Which of 11 crystals that contain aluminium has a band gap of 1.2 eV, within 0.1 eV? We calculate the band gap for one candidate at a time, with revTPSS in VASP. Earlier work gives us the mean nearest-neighbour distance for all candidates. The table collects them.

| candidate | structure | mean nearest-neighbour distance (Å) |
|---|---|---|
| GaAlAs2 | R3m | 2.46 |
| AlInBi2 | R3m | 2.80 |
| GaAlAs2 | Pmn2_1 | 2.46 |
| AlN | rock salt | 2.03 |
| TaAl6Cu2Mo2 | Cm | 2.60 |
| Al2CoRu | P4mm | 2.51 |
| ScAl2N3 | P3m1 | 1.93 |
| AlNi | CsCl type | 2.48 |
| Al3InO6 | R3 | 1.90 |
| AlAgTe2 | I-42d | 2.67 |
| Al2SbP | P3m1 | 2.46 |

Among crystals that contain aluminium, a larger mean nearest-neighbour distance mostly goes with a smaller band gap, as earlier results show. This guides our next pick.

The first candidate is TaAl6Cu2Mo2. Its band gap comes out as 0.0 eV. Too low. GaAlAs2 (R3m) has a smaller mean nearest-neighbour distance, 2.46 Å. Its result is 1.2 eV. This is the crystal we are looking for, so the search ends.